### Matching a wanted elastic constant C13 within crystals that contain ruthenium

Using VASP with PBEsol, we calculate the elastic constant C13 of 11 crystals that contain ruthenium one by one until one comes to 181 GPa, within 5 GPa. Below is the formation energy of each candidate, as obtained in earlier calculations.

<table>
<tr><th>candidate</th><th>structure</th><th>formation energy (eV/atom)</th></tr>
<tr><td>Ir3Ru3W2</td><td>P-6m2</td><td>−0.28</td></tr>
<tr><td>TiRu2Mo</td><td>P4/mmm</td><td>−0.27</td></tr>
<tr><td>YRu2P2</td><td>I4/mmm</td><td>−1.11</td></tr>
<tr><td>Ti3Ru2Mo</td><td>P4/mmm</td><td>−0.53</td></tr>
<tr><td>LaRu2As2</td><td>I4/mmm</td><td>−0.78</td></tr>
<tr><td>Al3CoNiRu</td><td>P3m1</td><td>−0.65</td></tr>
<tr><td>Al3NiIrRu</td><td>P4mm</td><td>−0.79</td></tr>
<tr><td>Nb4Ru2CN</td><td>P-3m1</td><td>−0.52</td></tr>
<tr><td>SrRu2P2</td><td>I4/mmm</td><td>−0.96</td></tr>
<tr><td>NiPtRu2</td><td>P-6m2</td><td>0.16</td></tr>
<tr><td>NiCuRu</td><td>I4mm</td><td>0.18</td></tr>
</table>

In earlier results for crystals that contain ruthenium, the formation energy and the elastic constant C13 mostly rose together, with a higher formation energy matching a higher elastic constant C13. This informs which candidate comes next.

We begin with Ti3Ru2Mo, which gives 136 GPa.

Since the value is below the target, we turn to Ir3Ru3W2, with a higher formation energy of −0.28 eV/atom. It returns 201 GPa.

Since the value is above the target, we turn to Nb4Ru2CN, with a lower formation energy of −0.52 eV/atom. It returns 179 GPa.

This crystal falls within the tolerance and is therefore the match. The search took three runs.